The aim is to identify, among 10 crystals of space group P3m1, a crystal whose minimum optical phonon frequency is 146.9 cm⁻¹ within 5.0 cm⁻¹. Candidates are calculated sequentially with LDA, using CP2K. The mean nearest-neighbour distance of each candidate is known from earlier calculations and is listed below.

\begin{tabular}{lr}
\hline
candidate & mean nearest-neighbour distance (Å) \\
\hline
Al3BiSbAs & 2.558 \\
ZrPCl & 2.545 \\
AlGa2N3 & 1.904 \\
Mo2TeSe2S & 2.507 \\
AlGa2P3 & 2.341 \\
ScAl2GaN4 & 1.912 \\
AlGa2As3 & 2.433 \\
CdHg2Te2S & 2.656 \\
ScGaN2 & 1.986 \\
TiAsCl & 2.465 \\
\hline
\end{tabular}

Earlier results show that for crystals of space group P3m1 the minimum optical phonon frequency is mostly lower when the mean nearest-neighbour distance is larger. The choice of candidates follows this trend.

TiAsCl is calculated first. Its minimum optical phonon frequency is 153.8 cm⁻¹. The result is too high. The next candidate therefore has a larger mean nearest-neighbour distance: ZrPCl, at 2.545 Å, which gives 143.7 cm⁻¹. This meets the target within the tolerance, and the crystal sought is thus identified.